We looked for a crystal with a formation energy of -0.51 eV/atom, within 0.10 eV/atom, among 10 crystals of four elements. Each candidate was calculated in turn with SevenNet-0 in SevenNet.

Earlier calculations had already given the mean nearest-neighbour distance for every candidate. These values are collected below.

```
candidate           mean nearest-neighbour distance (Å)
ZnCrGaFe (P4mm)                                   2.527
TiNi8Si6Ge (R3)                                   2.367
ZnCdCu2F8 (Cmme)                                  1.978
Mg2Ti3GaO8 (R-3m)                                 2.005
Mg2ZrTiO6 (P4/mmm)                                2.088
KSrTi2O6 (P4/mmm)                                 2.136
W2MoSiGe5 (C2)                                    2.622
ScSn2BiO6 (Amm2)                                  2.091
Sr3BPO3 (P6_3/mmc)                                2.069
Ti2GaCuO6 (R3)                                    1.922
```

For crystals of four elements, earlier work had found that the formation energy tended to be higher when the mean nearest-neighbour distance was larger. This served as a guide in choosing candidates.

For Ti2GaCuO6, the first candidate, the formation energy was -2.29 eV/atom.

The value lay below the target. The next candidate therefore had a larger mean nearest-neighbour distance: KSrTi2O6, with 2.136 Å, which gave -2.74 eV/atom.

The calculation for KSrTi2O6 went against the rule of thumb and led away from the target. Evidently more than the mean nearest-neighbour distance mattered. The search went on. As the value was below the target, W2MoSiGe5 was calculated next, having a larger mean nearest-neighbour distance, 2.622 Å. It gave -0.12 eV/atom.

By a linear estimate through the last two results, the target lay at a mean nearest-neighbour distance of about 2.550 Å. Of those not yet calculated, ZnCrGaFe, at 2.527 Å, came closest. It gave 0.00 eV/atom.

For ZnCrGaFe, the value moved away from the target rather than toward it. This showed that the mean nearest-neighbour distance did not decide everything, and the search was continued. Since the result was too high, the search moved to TiNi8Si6Ge, a crystal with a smaller mean nearest-neighbour distance of 2.367 Å. Its value was -0.50 eV/atom.

This result met the target of -0.51 eV/atom within the tolerance, so the crystal sought had been identified after five runs.